# A target minimum direct gap for SiC3 (P-4m2): search over the biaxial strain in the (001) plane

The minimum direct gap of SiC3 (P-4m2) is to be brought to 1.55 eV, within 0.01 eV. The required biaxial strain in the (001) plane is found by runs with PBEsol, done in Quantum ESPRESSO. The runs are limited to 0, +1.5, +3 and +4.5 %.

A first run at 0 % gives 1.64 eV.

Too high a value was returned by the first run. That run had been made at an extreme setting. For this reason the remaining candidates all lie on one side, and +1.5 % is taken next. The result is 1.56 eV.

This is within the tolerance, and the search ends.